Selecting among films that contain zirconium by ionisation energy

The aim was to identify which of 9 films that contain zirconium had an ionisation energy of 7.42 eV within 0.10 eV. Candidates were calculated one after the other with LDA in VASP 6.6.1. All calculations used structures previously relaxed with PBEsol.

The band gap of each candidate, known from earlier calculations, is listed below.

```
candidate,crystal structure,film,band gap (eV)
ZrInAgTe3(010),P2_1/m,4.1 Å,0.958
ZrO2(001),P2_1/c,5.2 Å,3.860
ZrHfO4(010),Pc,15.7 Å,3.625
ZrSiC2(11-20),R3m,6.6 Å,0.713
ZrSiO4(001),I4_1/a,5.2 Å,4.130
BaCaZr2O6(100),Imm2,11.7 Å,3.780
Ba2ZrO4(001),I4/mmm,20.2 Å,2.940
ZrTiO4(100),C2/m,18.2 Å,2.959
ZrSeO(001),P2_13,11.6 Å,1.371
```

Among films that contain zirconium, a larger band gap had mostly gone with a higher ionisation energy in earlier results, and this was used to select the next candidate.

1. The first candidate was ZrInAgTe3(010), with a calculated ionisation energy of 5.57 eV.
2. This result was too low, so a crystal with a larger band gap was taken next: Ba2ZrO4(001), with 2.940 eV, gave 4.15 eV.
3. Against the expected tendency, Ba2ZrO4(001) gave a value further from the target. The band gap was therefore not the only factor, and the search went on. As the result was too low, ZrSiO4(001) followed, with a larger band gap of 4.130 eV. It gave 7.71 eV.
4. A straight line through the last two results placed the target at a band gap of about 4.033 eV. Of the remaining candidates, ZrO2(001) came closest, with 3.860 eV, and gave 7.43 eV.

This crystal was therefore identified as the one sought, and the search ended after four runs.